**Matching a required transverse speed of sound among crystals of space group R3m that contain oxygen**

Which of 13 crystals of space group R3m that contain oxygen has a transverse speed of sound of 2.66 km/s, within 0.07 km/s? The transverse speed of sound is calculated with rigid-ion Morse in LAMMPS for one candidate at a time.

The search can draw on the mean atomic mass of each candidate, already known and given in the table below.

| candidate | mean atomic mass (u) |
|---|---|
| Mg2Zn5O7 | 34.82 |
| Mg3Al2O6 | 20.26 |
| Mg4Zn3O7 | 28.95 |
| Al2O3 | 20.39 |
| CaMgFe4O8 | 29.70 |
| MgZn4O5 | 36.58 |
| MgSc2O4 | 25.46 |
| TiZn3NiSiO8 | 32.77 |
| Mg3Zn4O7 | 31.89 |
| MgCoO2 | 28.81 |
| MgSc3ZnAlO8 | 27.11 |
| MgScZnAl3O8 | 24.54 |
| Mg2Zn3O5 | 32.47 |

Previous results for crystals of space group R3m that contain oxygen show mean atomic mass and transverse speed of sound mostly moving in opposite directions, those with a higher mean atomic mass having a lower transverse speed of sound. This guides the selection.

The first candidate is CaMgFe4O8, whose transverse speed of sound comes out as 3.65 km/s. Since the value is too high, MgZn4O5 is chosen next for its higher mean atomic mass of 36.58 u. It yields 2.65 km/s. The value matches 2.66 km/s within the tolerance, so this is the crystal sought.